To identify a crystal with a band gap of 2.911 eV (tolerance 0.100 eV) among 11 crystals that contain scandium, LDA calculations were run in ABINIT 10.8.3 for one candidate at a time. All crystal structures had been relaxed with PBEsol before these calculations.

The table below lists the mean atomic mass, known in advance for each candidate.

| candidate | mean atomic mass (u) |
|---|---|
| Sc2MoN2O2 (P-6m2) | 35.12 |
| KScTi2O6 (Pmm2) | 27.58 |
| ScAl7N8 (P3m1) | 21.62 |
| Na3Sc2InS6 (C2/m) | 38.84 |
| Sc2ZnPd (Heusler) | 65.43 |
| Sc2GaN3 (I4/mmm) | 33.61 |
| ScTaO4 (Cmmm) | 48.32 |
| Y6ScGaN8 (C2/m) | 47.51 |
| ScAl2InN4 (P3m1) | 33.72 |
| ScAl2Ni3 (P-3m1) | 45.83 |
| Sc3InN4 (Pmmn) | 38.21 |

The choice was guided by earlier results for crystals that contain scandium, in which a higher mean atomic mass mostly went with a smaller band gap.

The initial candidate, Sc3InN4, gave a band gap of 1.275 eV.

Since the value fell short of the target, the next candidate had a lower mean atomic mass. This was ScAl7N8 (21.62 u), which gave 2.938 eV.

This crystal was therefore the one sought, and the search ended.